The aim is the pressure that brings the lattice parameter b of Au2P3 (C2/m) to 14.560 Å within 0.009 Å. The calculations use PET-OMat-S in UPET. Calculations are available only at 0, 1.5, 3, 4.5 and 6 GPa.

The calculation at 0 GPa, the starting point, gives 14.582 Å.

It is known that pressure usually shortens the lattice parameters. As the result was too high, the search moved to 3 GPa and obtained 14.496 Å.

With the target bracketed by 0 GPa and 3 GPa, the next calculation is at 1.5 GPa, yielding 14.535 Å.

The search ends unsuccessfully: 0 GPa and 1.5 GPa are neighbours whose results enclose 14.560 Å, yet both miss the tolerance. Interpolating linearly gives about 0.7 GPa. Of the two, 0 GPa is closer, at 14.582 Å.